Calculations with PW91 in GPAW 26.7.0 are made, one candidate after another, to find which of 13 crystals of space group P3m1 reaches a minimum direct gap of 0.433 eV within 0.100 eV. Earlier calculations provide the volume per atom for every candidate. These values are given in the following table.

\begin{tabular}{lr}
\hline
candidate & volume per atom (Å³) \\
\hline
ScGaAsP & 25.17 \\
YAlO3 & 12.53 \\
YScO3 & 12.45 \\
GaInN2 & 13.97 \\
Mg3HgSeS3 & 24.84 \\
GaAlP2 & 21.06 \\
LaLuO3 & 14.87 \\
ZnCd3Te4 & 34.13 \\
HfSiC2 & 13.33 \\
AlBAs2 & 18.57 \\
AlGa2P3 & 21.12 \\
AlGa2N3 & 11.63 \\
ScAlGaN3 & 9.92 \\
\hline
\end{tabular}

Earlier results for crystals of space group P3m1 show that those with a larger volume per atom mostly have a smaller minimum direct gap. This guides the choice of candidates.

1. Starting with GaInN2, one obtains a minimum direct gap of 0.208 eV.
2. A smaller volume per atom is called for, as the last value was too low. For YAlO3, with a volume per atom of 12.53 Å³, the calculation gives 2.948 eV.
3. A larger volume per atom is called for, as the last value was too high. For HfSiC2, with a volume per atom of 13.33 Å³, the calculation gives 0.963 eV.

The search ends without a match. From the results so far and the rule that guided the search, the wanted crystal should have a volume per atom between 13.33 Å³ and 13.97 Å³. None of the untried candidates falls in that range. The closest result was that of GaInN2, at 0.208 eV.